The question here is which of 8 crystals of space group P2/m reaches a density of states near the Fermi level of 0.24 states/eV per atom, within 0.04 states/eV per atom. Candidates are calculated one after the other with LAK, using VASP 6.6.1.

The search uses the mean atomic mass of each candidate, already known and given in this table.

| candidate | mean atomic mass (u) |
|---|---|
| PtIr3 | 192.94 |
| Al3Pt | 69.01 |
| NiIrRu2 | 113.26 |
| ZrTiSi2 | 48.82 |
| HfTiNb2N4 | 58.52 |
| AlSbP2Cl2 | 46.93 |
| ZrHf2TiN4 | 69.01 |
| Ni3Pt | 92.79 |

For crystals of space group P2/m, the mean atomic mass and the density of states near the Fermi level have mostly risen together in earlier results. Those with a higher mean atomic mass tend to have a higher density of states near the Fermi level, and this guides the choice.

For the first candidate, HfTiNb2N4, the calculation gives 0.40 states/eV per atom.

Too high, so the next choice is AlSbP2Cl2, whose mean atomic mass is lower (46.93 u). The result is 0.21 states/eV per atom.

With this result the search is complete. It took two runs in total.